Task: find the pressure that gives MgTiO3 (P4mm) a mean nearest-neighbour distance of 1.875 Å, within 0.001 Å. The answer comes from SCAN calculations done in VASP. Runs can only be done at 0, 5, 10 and 15 GPa.

The first run, at 15 GPa, gives 1.858 Å. The current result is too low, and pressure usually brings the atoms closer together. The search therefore continues with 10 GPa, which gives 1.863 Å. Drawing a straight line through the last two results puts the target near -2.0 GPa. The next run is at 0 GPa, the nearest setting available, and gives 1.875 Å. This is within the tolerance, and the search ends after three runs.